Choosing among crystals that contain oxygen by mean nearest-neighbour distance

Which crystal has a mean nearest-neighbour distance of 2.044 Å, within 0.020 Å? There are 10 crystals that contain oxygen to choose from. We calculate the mean nearest-neighbour distance for one at a time, with r2SCAN in the unnamed code.

The mean atomic mass is known in advance for each crystal. Here are the values.

```
candidate                  mean atomic mass (u)
GeO2 (P4_12_12)                              35
ScGaB2O6 (R-3)                               23
BaTiO3 (cubic perovskite)                    47
HfSnO4 (I4_1/a)                              60
Sr3Ca3V4O14 (Cmmm)                           34
Al2O3 (Cmcm)                                 20
Zr3SnO8 (I-42m)                              43
Hf3GeO8 (Cmmm)                               61
Ca2Ti2S3O3 (Fmm2)                            32
TiSiO4 (F-43m)                               23
```

For crystals that contain oxygen, earlier results link the two properties: a higher mean atomic mass mostly comes with a larger mean nearest-neighbour distance. This tells us which candidate to try.

The first candidate is Hf3GeO8. Its mean nearest-neighbour distance comes out as 2.127 Å. The result lies above the target. So we turn to BaTiO3, which has a lower mean atomic mass of 47 u. Its value is 2.162 Å. For BaTiO3 the value moved the wrong way. The rule of thumb fails here. The mean atomic mass alone does not decide the result. We continue. We are too high. A crystal with a lower mean atomic mass should help. Zr3SnO8 has 43 u and gives 2.038 Å. So this is the crystal we wanted. The search took three runs.